The goal is a minimum optical phonon frequency of 107.61 cm⁻¹, within 5.00 cm⁻¹. The candidates are 12 crystals of space group I-42d. We calculate them one after the other with PET-MAD-S 1.6, using UPET 0.3.1.

Here is the volume per atom for each candidate, taken from earlier calculations.

```
candidate  volume per atom (Å³)
MgGeAs2                   24.80
BSi2As                    16.23
NaGaS2                    22.77
NaInS2                    26.46
CuBiN2                    14.49
SiSnAs2                   24.44
ZnSnAs2                   25.31
NaBO2                      8.43
Hf2GeN4                   12.56
SiGe2Sn                   24.73
ZnSiP2                    18.94
InAgSe2                   27.99
```

This rule holds for crystals of space group I-42d in earlier results: if the volume per atom is larger, the minimum optical phonon frequency is mostly lower. It guides the search.

First we calculate SiGe2Sn. Its minimum optical phonon frequency is 72.82 cm⁻¹. The value is below the target. So the next crystal should have a smaller volume per atom. NaGaS2 has 22.77 Å³, and it gives 87.98 cm⁻¹. A straight line through the last two results puts the target at a volume per atom of about 20.23 Å³. Of the crystals left, ZnSiP2 comes nearest, with 18.94 Å³. It gives 106.65 cm⁻¹. This matches the target of 107.61 cm⁻¹. The search ends here.